We search 12 crystals of space group P4/mmm for a maximum zone-centre phonon frequency without LO shift of 264 cm⁻¹, within 30 cm⁻¹, calculating one candidate at a time with SCAN in VASP.

Here is the mean atomic mass for all the candidates, known before we begin:

| candidate | mean atomic mass (u) |
|---|---|
| TiGa | 59 |
| TiAl | 37 |
| Sn2TeS | 99 |
| ScInN2 | 47 |
| CaZrAl2O6 | 28 |
| ScAlN2 | 25 |
| SrZrAl2O6 | 33 |
| Ba2ZrSnO6 | 58 |
| YAlN2 | 36 |
| MgZrAl2O6 | 27 |
| AgAu2N | 129 |
| HfTa | 180 |

Earlier results for crystals of space group P4/mmm show that those with a higher mean atomic mass mostly have a lower maximum zone-centre phonon frequency without LO shift. We use that to pick which candidate to try.

1. Our first calculation, for ScInN2, gives a maximum zone-centre phonon frequency without LO shift of 538 cm⁻¹.
2. The result is above the target, so we go for a higher mean atomic mass. With Sn2TeS, at 99 u, we get 96 cm⁻¹.
3. Since we're below the target, we try TiGa, with its lower mean atomic mass of 59 u. It gives 261 cm⁻¹.

So this is the crystal we are looking for, and we stop after three runs.